We calculate the mean nearest-neighbour distance of 9 crystals of three elements one by one with AM05 in SIESTA until one reaches 2.6171 Å within 0.0400 Å. Each candidate comes with a known mean atomic mass, collected in the table below.

| candidate | structure | mean atomic mass (u) |
|---|---|---|
| Ta2Nb3N5 | C2/m | 71.07 |
| TaInS2 | P-6m2 | 89.97 |
| Mg3Te2Se | P-3m1 | 67.85 |
| GeSn2S3 | P-3m1 | 67.70 |
| YTlAu2 | Heusler | 171.81 |
| SrAg2Ge2 | I4/mmm | 89.72 |
| AlCuO2 | R-3m | 30.63 |
| TiSnO4 | Cmmm | 38.43 |
| TaAgO3 | cubic perovskite | 67.36 |

Among crystals of three elements, a higher mean atomic mass mostly goes with a larger mean nearest-neighbour distance, according to earlier results. The search uses this to pick the next candidate. The first candidate is GeSn2S3, and its mean nearest-neighbour distance comes out as 2.8054 Å. The value exceeds the target, so we move to TiSnO4, whose mean atomic mass of 38.43 u is lower. It gives 1.9841 Å. Drawing a straight line through the two latest results, we expect the target at a mean atomic mass of about 60.99 u. We take TaAgO3, at 67.36 u the closest left, and obtain 2.1399 Å. After three runs, the search ends without a match. The results so far and the rule that guides the search place the wanted crystal at a mean atomic mass between 67.36 u and 67.70 u, yet none of the untried candidates falls in this range. The closest result is that of GeSn2S3, at 2.8054 Å.